# Setting the volume per atom of Ti2FeS4 (spinel) by variation of pressure

The aim was to find the pressure at which the volume per atom of Ti2FeS4 (spinel) reached 16.9 Å³, within 0.1 Å³. This was determined by calculations with PBEsol in GPAW 26.7.0. The calculations were restricted to 0, 2, 4 and 6 GPa, and no other settings were available.

The first run, at 0 GPa, gave 17.2 Å³. The current value was too high, and because pressure lowers the volume per atom, the search turned to the side this implied. At 2 GPa the result was 16.9 Å³. This met the target of 16.9 Å³ within the tolerance, and no further runs were made.